**Matching a desired volume per atom within crystals of space group Imm2 that contain oxygen**

This search goes through 13 crystals of space group Imm2 that contain oxygen to find a volume per atom of 13.11 Å³ within 0.20 Å³. The calculations use PBE in VASP, one candidate at a time.

The mean atomic mass is available for all candidates and appears in the following table.

| candidate | mean atomic mass (u) |
|---|---|
| ZnCdNiO3 | 47.4 |
| Ge2N2O | 37.9 |
| ZnCdSnO3 | 57.4 |
| Mg2ZnCdO4 | 36.3 |
| MgCr4FeO8 | 29.7 |
| Si2N2O | 20.0 |
| Sr6SiGeO2 | 65.8 |
| ScSn2BiO6 | 58.7 |
| TiRuGe2O8 | 35.2 |
| BaTiAl2O6 | 33.5 |
| MgZn2O3 | 33.8 |
| AlInCu2O4 | 41.6 |
| ScPb2AsO6 | 63.0 |

We rely on a trend found in earlier results for crystals of space group Imm2 that contain oxygen. A higher mean atomic mass there mostly comes with a larger volume per atom. This trend informs which candidate to try. For TiRuGe2O8, the first candidate, the volume per atom is 10.32 Å³. Since the value is too low, ZnCdNiO3 is taken next for its higher mean atomic mass of 47.4 u. The result is 13.46 Å³. A straight line through the last two results puts the target at a mean atomic mass of about 46.0 u. Of the remaining candidates, AlInCu2O4 comes nearest, with 41.6 u. It gives 12.23 Å³. By the search rule and the results so far, the wanted crystal should have a mean atomic mass from 41.6 u to 47.4 u. Among the untried candidates, none has a mean atomic mass in this range. The search therefore ends here. The closest result is 13.46 Å³, obtained for ZnCdNiO3.